## Search among crystals that contain oxygen for a target volume per atom

Which of 13 crystals that contain oxygen has a volume per atom of 16.35 Å³, within 0.20 Å³? The volume per atom is calculated with PBE in GPAW, one candidate at a time.

The mean atomic mass of each candidate is already known:

| candidate | structure | mean atomic mass (u) |
|---|---|---|
| SiSb2O5 | Cmc2_1 | 43.95 |
| Ba2MnMoO6 | Fm-3m | 52.15 |
| HfGeN2O | Cm | 59.03 |
| Zn3TeO2 | Cmc2_1 | 59.29 |
| LuYMgO4 | I4mm | 50.31 |
| TiRuO4 | Cmmm | 35.49 |
| Na6BiSbO8 | P2 | 37.29 |
| SrSnO3 | Pnma | 50.87 |
| Sr2FeO3F | P4/nmm | 42.58 |
| LaSc2AlO6 | P-3m1 | 35.18 |
| KLaHf2O6 | Fm-3m | 63.10 |
| ZrSi2GeO8 | P2/m | 29.00 |
| ScIn3Cu4O8 | C2/m | 48.22 |

Earlier results for crystals that contain oxygen show that a higher mean atomic mass mostly goes with a larger volume per atom. This guides the choice of candidates.

Na6BiSbO8 is calculated first and gives 13.16 Å³. The result lies below the target, so Ba2MnMoO6 is tried next, as its mean atomic mass is higher (52.15 u). It gives 13.84 Å³. The value lies below the target, so Zn3TeO2 is chosen for its higher mean atomic mass, 59.29 u. It yields 16.43 Å³. The result is within the tolerance. This crystal is the one sought, found after three runs.